For Ga2Cd3SnO8 (Cm), the biaxial strain in the (100) plane is varied until the volume per atom is within 0.030 Å³ of 13.540 Å³. The runs use PBE in VASP. No runs can be made at settings other than -2, -1, 0, +1 and +2 %.

The initial run is at 0 %. It gives 13.382 Å³. The value so far is too low. Since stretching a crystal usually gives it more volume, the next setting is +1 %, which gives 13.524 Å³. This meets the target within the tolerance. The search ends after two runs.